At what strain along [11-20] under uniaxial stress does LaCuO2 (R-3m) reach a minimum direct gap of 2.372 eV, within 0.007 eV? I worked it out with PBEsol calculations in VASP. My runs are limited to 0, +1, +2 and +3 %, with nothing in between.

First I tried 0 %. That gives 2.419 eV. With the first run placed at one end of the range of settings and its result too high, all remaining candidates lie on a single side. Among them, +1 % comes next, and it gives 2.385 eV. Right direction, not far enough. Going on to +2 % gives 2.351 eV. So the search ends without a match. The neighbours +1 % and +2 % straddle 2.372 eV, and neither is close enough. I would report +1 %, which gave 2.385 eV, and note that a linear estimate places the target near +1.4 %.

The table below lists all of these runs in the order I ran them.

| strain (%) | minimum direct gap (eV) |
|---|---|
| 0 | 2.419 |
| 1 | 2.385 |
| 2 | 2.351 |